**Crystals of four elements: locating a crystal by its band gap**

Which of these 10 crystals of four elements reaches a band gap of 1.7 eV, to within 0.1 eV? Candidates were calculated one by one, MN15-L in VASP. Before these calculations, all crystal structures were relaxed with PBEsol.

Candidates with their known mean atomic mass:

```
candidate   structure  mean atomic mass (u)
Sc2AlInN4        P2/m                  36.0
Ba2NiPtS6        P3m1                  72.1
Na2CdSiS4       I-42m                  39.3
Li2CdSiS4       I-42m                  35.3
YSc2InN4         P2/m                  43.7
CdAg2SiS4       I-42m                  60.6
Ba2NiPtSe6      P-3m1                 100.2
K2CdSiS4        I-42m                  43.4
CdAu2SiS4       I-42m                  82.8
Ba2NiPtO6        P3m1                  62.4
```

Earlier results for crystals of four elements show that those with a higher mean atomic mass mostly have a smaller band gap. That guides the choice here.

Starting with Ba2NiPtO6, the band gap comes out as 1.3 eV. Too low. Moving to a lower mean atomic mass, I ran CdAg2SiS4 (mean atomic mass 60.6 u) and got 1.7 eV. This crystal meets the target within the tolerance. Total: two runs.